Matching a target effective electron mass within crystals of space group Cm

Among 11 crystals of space group Cm, one with an effective electron mass of 0.526 mₑ is sought. The tolerance is 0.020 mₑ. Calculations use PBEsol in the unnamed code and cover one candidate per run.

For each candidate, the minimum direct gap was calculated earlier. The table below collects these values.

```
candidate    minimum direct gap (eV)
Y2ScGaN4                         1.2
AlB5As2P4                        1.3
In4Te5O                          0.5
Cs4P2S5                          2.2
Mg2Zn4Te3S3                      0.7
Al2GaInSe6                       0.7
AlGa7N8                          2.1
YSc2AlN4                         1.2
In2SiGeO7                        2.5
AlGaInP3                         1.6
ZrHfGe2O8                        4.0
```

Earlier results for crystals of space group Cm show a trend. Those with a larger minimum direct gap mostly have a larger effective electron mass. This guides the choice of candidates.

Run 1: Al2GaInSe6. Result: 0.153 mₑ. Too low. The next pick is AlGa7N8, whose minimum direct gap is larger, at 2.1 eV. It gives 0.188 mₑ. The result falls short. The search moves to a larger minimum direct gap. The candidate is ZrHfGe2O8, at 4.0 eV. The result is 0.528 mₑ. This crystal matches the target of 0.526 mₑ. The search is complete after three runs.